**In-plane stress of ZnCd2HgS4 (Pm) as a function of biaxial strain in the (001) plane**

This part of the data set records a search for the biaxial strain in the (001) plane that brings the in-plane stress of ZnCd2HgS4 (Pm) to -2.48 GPa, to within 0.30 GPa, using calculations with LDA in SIESTA. Because runs are possible only at -3, -1.5, +1.5 and +3 %, any setting outside this list lies beyond what the data set can address.

Starting at +1.5 %, the value obtained is 1.36 GPa.

The result up to here was too high. Given that more stretching needs more tensile stress, the appropriate next setting was -1.5 %, and it gave -1.34 GPa.

A linear estimate from the last two runs places the target near -2.8 %, so the next run is made at the nearest available setting, -3 %. It yields -2.65 GPa.

The target is reached at -3 %, with -2.65 GPa. This took three runs in all.